Defect formation energy across zirconium vacancies

I used r2SCAN in VASP to find which of 12 zirconium vacancies reaches a defect formation energy of 16.0 eV. The tolerance was 0.6 eV, and each run covered one candidate. The outward shift of the neighbours of every candidate is already known from earlier calculations. I have listed them below.

```
candidate   crystal structure                                      defect  mean outward shift of neighbours (Å)
Zr2HfTiN4              P4/mmm                Zr vacancy, cell of 31 atoms                                  0.03
Zr2Ti3N5                 C2/m                Zr vacancy, cell of 29 atoms                                  0.05
ZrHfSe4                  R-3m                Zr vacancy, cell of 23 atoms                                  0.07
Zr2TaC               P6_3/mmc                Zr vacancy, cell of 31 atoms                                  0.12
Zr3TiO8                 I-42m  Zr vacancy (8-fold site), cell of 23 atoms                                  0.21
Sc3ZrN4                 Pm-3m                Zr vacancy, cell of 31 atoms                                  0.13
CaLi2ZrAs4               P4mm                Zr vacancy, cell of 31 atoms                                  0.03
ZrRuP                   P-62m                Zr vacancy, cell of 26 atoms                                 −0.02
Zr3SiO8                  Cmmm  Zr vacancy (site 1 of 2), cell of 23 atoms                                  0.14
ZrTaSi2                  R-3m                Zr vacancy, cell of 27 atoms                                 −0.16
ZrTa4C5                  R-3m                Zr vacancy, cell of 39 atoms                                  0.06
Zr2SiGeO8                 I-4  Zr vacancy (site 2 of 2), cell of 23 atoms                                  0.20
```

Among zirconium vacancies, a larger outward shift of the neighbours mostly goes with a higher defect formation energy. That is what earlier results show. It guided my choice here.

The Zr vacancy in Zr2TaC came first. Its defect formation energy is 4.6 eV. The result is below the target. I moved to a crystal with a larger outward shift of the neighbours, the Zr vacancy in Zr2SiGeO8 with 0.20 Å. It comes out at 17.5 eV. That is too high. So the next candidate has a smaller outward shift of the neighbours: the Zr vacancy in Zr3SiO8, at 0.14 Å. It gives 15.7 eV. So this is the crystal that meets 16.0 eV.